### Search among crystals of space group Amm2 for a specified mean nearest-neighbour distance

For 14 crystals of space group Amm2, the mean nearest-neighbour distance is computed one by one with PET-OMAD-S using UPET 0.3.1, until a value of 2.5465 Å within 0.0300 Å is found.

For each candidate, the mean atomic mass is available in advance, as shown below.

| candidate | mean atomic mass (u) |
|---|---|
| Nb6BC3 | 60 |
| Cd4SeS3 | 78 |
| Cu5AuSn2 | 94 |
| HfTaSi4 | 79 |
| Zr2GaBi | 115 |
| CuSbS2 | 62 |
| AlIn2BSb2As2 | 83 |
| ZrTi2NbSi8 | 42 |
| TaNbV4N6 | 47 |
| La2ZnSi | 93 |
| CuPS2 | 40 |
| Zn2CdHg5Se4S4 | 106 |
| In2Cu3Bi | 105 |
| Ga2B2SbN3 | 41 |

In earlier results for crystals of space group Amm2, the mean atomic mass and the mean nearest-neighbour distance mostly rise together: a higher mean atomic mass is accompanied by a larger mean nearest-neighbour distance. The choice of candidates follows this trend.

The search is begun with ZrTi2NbSi8, for which 2.5086 Å is obtained. Since the result is too low, a higher mean atomic mass is required. The candidate TaNbV4N6 (47 u) gives 2.0678 Å. With TaNbV4N6, the distance to the target increases, so the mean atomic mass cannot be the only relevant quantity. The search is carried on. As the value lies below the target, La2ZnSi is selected, having a higher mean atomic mass of 93 u. It gives 2.8590 Å. A straight line through the last two results puts the target at a mean atomic mass of about 75 u. Of the candidates left, Cd4SeS3 comes nearest, at 78 u. It gives 2.5357 Å. This is the crystal that was sought, and the search ends after four runs.